# Screening crystals that contain zinc by band gap

The band gap should be 1.03 eV, within 0.07 eV. Candidates: 12 crystals that contain zinc, calculated in turn with BLYP in VASP. The table lists the mean atomic mass, known beforehand, for each candidate.

```
candidate              mean atomic mass (u)
MgZnO2 (Pm)                            30.4
LiZnAs (half-Heusler)                  49.1
ZnFeCoSi (F-43m)                       52.1
LiZnP (half-Heusler)                   34.4
ZnSnN2 (P3m1)                          53.0
Ti3Zn2W (P4/mmm)                       76.4
ZnS (zinc blende)                      48.7
ZrZnN2 (P3m1)                          46.2
Y3ZnTlP4 (P-43m)                       73.4
Mg3ZnCd2O6 (Pm)                        38.3
Mg3Zn2CdO6 (Pm)                        34.3
Li2Zn2AsP (P-4m2)                      41.8
```

In earlier results for crystals that contain zinc, mean atomic mass and band gap mostly move in opposite directions: a higher mean atomic mass goes with a smaller band gap. The next candidate is chosen on that basis. Run 1, ZnSnN2: 0.00 eV. Too low, so a crystal with a lower mean atomic mass is next: LiZnP (mean atomic mass 34.4 u). It gives 1.18 eV. Linear estimate: target near mean atomic mass 36.8 u. Mg3ZnCd2O6, at 38.3 u, is closest among those left and gives 1.03 eV. The result is close enough to 1.03 eV, and the search ends with this crystal.